To identify which of 11 crystals of three elements has a density of 6.02 g/cm³ within 0.20 g/cm³, we compute the density of individual candidates sequentially with OFR2 in VASP.

The table below lists the previously known mean atomic mass of each candidate.

| candidate | mean atomic mass (u) |
|---|---|
| AlAgO2 (P6_3/mmc) | 41.7 |
| Zr2TiAl (P4/mmm) | 64.3 |
| Hf2Al3Ir (R-3m) | 105.0 |
| HfNbSi (Ima2) | 99.8 |
| CsNbO3 (P4mm) | 54.8 |
| Ti3NO2 (P-3m1) | 31.6 |
| Sr2CaO3 (P-3m1) | 43.9 |
| BaZn2Ni (R3m) | 81.7 |
| Ta2WMo (Heusler) | 160.4 |
| Bi2SO2 (I4/mmm) | 96.4 |
| LiInSn (half-Heusler) | 80.2 |

As earlier results for crystals of three elements show, candidates whose mean atomic mass is higher usually have a density that is higher as well. The search is steered by this trend.

For the first candidate, Bi2SO2, the calculation yields 9.19 g/cm³.

The result being too high, the search proceeds to Zr2TiAl, whose mean atomic mass of 64.3 u is lower. It returns 5.47 g/cm³.

A straight line through the last two results places the target at a mean atomic mass of about 69.0 u. Among the remaining candidates, LiInSn (80.2 u) comes closest and gives 5.99 g/cm³.

This identifies the crystal sought, and no further candidates need to be examined.